**Mean nearest-neighbour distance of BaCo2CN (Fmmm) as a function of biaxial strain in the (001) plane**

At which biaxial strain in the (001) plane does the mean nearest-neighbour distance of BaCo2CN (Fmmm) come to 2.02 Å, within a tolerance of 0.01 Å? This is established through calculations with PBE using CP2K 2026.2. The set of permitted settings comprises -3, -1.5, 0, +1.5 and +3 % and nothing beyond these.

The search begins at 0 %, where the result is 2.08 Å. The result so far is too high. The relation that stretching a crystal usually moves its atoms apart determines the side on which the search continues, and the calculation at -1.5 % yields 2.05 Å.

The last two runs, joined by a straight line, indicate the target at roughly -3.0 %. The closest setting that can be used is -3 %, where the result is 2.02 Å. The result is therefore close enough to the target of 2.02 Å, and the search ends after three runs.